The task is to find the share of Cd replaced by Hg at which ZnCd4Te5 (Cm) has a volume per atom of 33.16 Å³, to within 0.01 Å³. Calculations with PBEsol, performed in VASP, provide the answer. Only the settings 0, 25, 62.5, 87.5 and 100 % can be used in the calculations.

At 0 %, the calculation yields 32.85 Å³. An extreme setting was tried first. Its result falls short of the target, which leaves settings on one side only. Next: 62.5 %, with 33.07 Å³. A straight line through the last two runs reaches the target at about 88 %. The nearest available setting is 87.5 %, which gives 33.13 Å³. From the last two runs, a linear estimate gives about 100 %. The next run is made at 100 %, the setting closest to it, with the result 33.16 Å³. The target of 33.16 Å³ is reached at 100 %, with 33.16 Å³, after four runs in total.